Screening crystals that contain tin for a chosen effective electron mass

The aim is to find, among 10 crystals that contain tin, a crystal whose effective electron mass is 0.286 mₑ to within 0.020 mₑ. Each candidate is calculated in turn with mBJ using VASP 6.6.1. The geometries used here come from an earlier relaxation with PBE. From earlier calculations, the band gap of each candidate is already known:

| candidate | structure | band gap (eV) |
|---|---|---|
| SnC2O6 | C222 | 3.8 |
| HfSi2Ge2Sn3O16 | Pmm2 | 3.1 |
| Sr2SnPbO6 | I4/m | 1.6 |
| Sr2TiSnO6 | Fm-3m | 3.6 |
| Mg4Zr2SiSnN8 | P1 | 3.5 |
| Si3SnO8 | P-4 | 6.0 |
| Sn2CO6 | C222 | 3.4 |
| HfSn3S8 | R-3m | 1.5 |
| HfSi2SnO8 | I-4m2 | 4.2 |
| CdSnO3 | C2/m | 2.1 |

Earlier results for crystals that contain tin show that those with a larger band gap mostly have a larger effective electron mass, which helps guide the choice of the next candidate.

First up is HfSi2SnO8, with a result of 0.510 mₑ.

The result is too high, so a crystal whose band gap is smaller comes next. That is HfSi2Ge2Sn3O16 (3.1 eV), which gives 0.323 mₑ.

As the result lies above the target, the search continues with CdSnO3, where the band gap is smaller at 2.1 eV, and obtains 0.289 mₑ.

This is the crystal we were looking for, so the search stops here.